# Screening crystals that contain molybdenum for a target c-axis phonon-limited resistivity at 300 K

We search 13 crystals that contain molybdenum for one with a c-axis phonon-limited resistivity at 300 K of 14.4 μΩ cm, give or take 2.0 μΩ cm, running r2SCAN in the unnamed code for one candidate at a time. For each candidate, the Fermi velocity is already known from earlier calculations. The table collects these values.

```json
[
  {"candidate": "TaMoN", "structure": "R3m", "mean Fermi velocity (×10⁵ m/s)": 3.695},
  {"candidate": "Mo2GeC", "structure": "P-6m2", "mean Fermi velocity (×10⁵ m/s)": 4.629},
  {"candidate": "TaMo", "structure": "P4/nmm", "mean Fermi velocity (×10⁵ m/s)": 7.288},
  {"candidate": "TiMo2", "structure": "I4/mmm", "mean Fermi velocity (×10⁵ m/s)": 4.854},
  {"candidate": "RuMoGe", "structure": "P-6m2", "mean Fermi velocity (×10⁵ m/s)": 5.424},
  {"candidate": "Mo2AsP", "structure": "P-6m2", "mean Fermi velocity (×10⁵ m/s)": 5.866},
  {"candidate": "Mo2AsN", "structure": "P-6m2", "mean Fermi velocity (×10⁵ m/s)": 4.554},
  {"candidate": "W2Mo", "structure": "P-3m1", "mean Fermi velocity (×10⁵ m/s)": 8.357},
  {"candidate": "TaMo2", "structure": "P-3m1", "mean Fermi velocity (×10⁵ m/s)": 7.355},
  {"candidate": "WMo3", "structure": "P4/mmm", "mean Fermi velocity (×10⁵ m/s)": 4.942},
  {"candidate": "TaNbMo", "structure": "I4mm", "mean Fermi velocity (×10⁵ m/s)": 5.118},
  {"candidate": "TaMoC2", "structure": "P-6m2", "mean Fermi velocity (×10⁵ m/s)": 3.774},
  {"candidate": "NbMo2", "structure": "I4/mmm", "mean Fermi velocity (×10⁵ m/s)": 7.811}
]
```

Earlier results for crystals that contain molybdenum show that those with a higher Fermi velocity mostly have a lower c-axis phonon-limited resistivity at 300 K. This guides the choice of candidates. We begin the search at WMo3, which yields 6.7 μΩ cm. The result lies below the target. Next is Mo2AsN, whose Fermi velocity is lower (4.554 ×10⁵ m/s), and it yields 20.6 μΩ cm. From the last two results, a straight line places the target at a Fermi velocity of about 4.727 ×10⁵ m/s. Mo2GeC, with 4.629 ×10⁵ m/s, lies closest and yields 15.1 μΩ cm. That matches 14.4 μΩ cm, and the search ends with this crystal after three runs.